Finding the right biaxial strain in the (0001) plane for a chosen strain normal to the plane in Al5GaP6 (P31m)

At which biaxial strain in the (0001) plane does the strain normal to the plane of Al5GaP6 (P31m) reach −0.30 %, within 0.07 %? Calculations with PET-MAD-S 1.6 in UPET 0.3.1 can answer this. Runs were possible at a fixed set of settings only. These were -1.6, -0.8, +0.8 and +1.6 %.

The search begins at +1.6 %, with a result of −0.63 %.

The search tries −0.8 % next and gets 0.34 %. The reason for this choice is simple. The value was too low, and a crystal that is stretched in a plane usually gets thinner across it.

A linear estimate puts the target at roughly +0.78 %. We try +0.8 %, the nearest setting, and get −0.32 %.

The target is reached, and the search ends after three runs.